# Finding a target electron affinity among films that contain potassium

Which of 11 films that contain potassium has an electron affinity of 2.88 eV, within 0.10 eV? The electron affinity is calculated for one candidate at a time with PBEsol in VASP. All calculations start from structures that had been relaxed with PBE. Earlier calculations give the band gap of each candidate. They are listed below.

```
candidate        crystal structure    film  band gap (eV)
K2PtCl6(111)                 Fm-3m  17.3 Å           1.83
KBrO3(11-20)                   R3m  18.1 Å           4.06
KScTeS(11-20)                  R3m   8.1 Å           1.57
KAlMo2O8(10-10)              P-3m1   9.7 Å           0.59
KTiS2(11-20)                  R-3m   3.7 Å           0.24
Rb2KScH6(110)                Fm-3m   9.7 Å           2.56
KYS2(11-20)                   R-3m   6.1 Å           1.77
K3P(0001)                 P6_3/mmc  20.3 Å           0.23
KClO3(100)                    Pnma  20.7 Å           5.33
RbKIBr(110)                 P4/mmm  14.1 Å           3.93
KBr(001)                 rock salt   6.7 Å           4.33
```

For films that contain potassium, the electron affinity mostly falls as the band gap rises. Earlier results show this. The choice of the next candidate follows it.

Starting with KBr(001) gives 1.66 eV. This is too low. A crystal with a smaller band gap is next: Rb2KScH6(110), with 2.56 eV. It gives 2.13 eV. Too low. KScTeS(11-20) is chosen next for its smaller band gap of 1.57 eV. The result is 2.90 eV. The crystal meets the target. No further candidates are needed.